This workflow looks for the biaxial strain in the (010) plane that brings the density of BiSBr (Pnma) to 6.657 g/cm³, with a tolerance of 0.020 g/cm³. The calculations use PET-MAD-S 1.6+D3(BJ) in UPET. The set of settings for which runs can be carried out is fixed to -2, -1, 0, +1 and +2 %.

The search starts at 0 %, where the result is 6.456 g/cm³. The current result is too low. Since stretching a crystal usually lowers its density, the next setting is chosen on the side that corrects this, which is −2 %. It gives 6.646 g/cm³. That is close enough to the target of 6.657 g/cm³, and the search stops after two runs.